Target lattice parameter c for Si8SnC (R3m): a scan over pressure

The target is a lattice parameter c of 47.134 Å for Si8SnC (R3m), with a tolerance of 0.040 Å. The setting varied is the pressure. Each run uses GFN1-xTB in tblite 0.8.0. Only the settings 0, 3, 6 and 9 GPa were available for the runs.

The first run, at 0 GPa, gives 47.796 Å.

The value obtained so far is too high. Since pressure usually shortens the lattice parameters, the search moves to 6 GPa. This run gives 47.138 Å. This value meets the target of 47.134 Å within the tolerance. The search is complete.